We want to find, among 11 crystals of the CdI2 type, one whose elastic constant C11 is 56.8 GPa to within 5.0 GPa. Each candidate is calculated in turn with rev-vdW-DF2 in VASP. From previous calculations we already know the mean nearest-neighbour distance of each candidate. These values are listed here.

```
candidate  mean nearest-neighbour distance (Å)
HfSe2                                   2.6741
PtS2                                    2.4040
NiBr2                                   2.5335
MgCl2                                   2.5055
TaS2                                    2.4748
ZrS2                                    2.5658
MnBr2                                   2.6830
HfS2                                    2.5425
ZrTe2                                   2.9038
CoBr2                                   2.5651
SnSe2                                   2.7464
```

For crystals of the CdI2 type, earlier results suggest that the mean nearest-neighbour distance and the elastic constant C11 mostly move in opposite directions, so those with a larger mean nearest-neighbour distance tend to have a lower elastic constant C11. This guides the choice.

The search begins with MgCl2, at 72.7 GPa. That is too high, so a crystal with a larger mean nearest-neighbour distance is next: CoBr2, whose mean nearest-neighbour distance is 2.5651 Å. It gives 54.8 GPa. With this result the search is complete, as this crystal is the one we set out to find.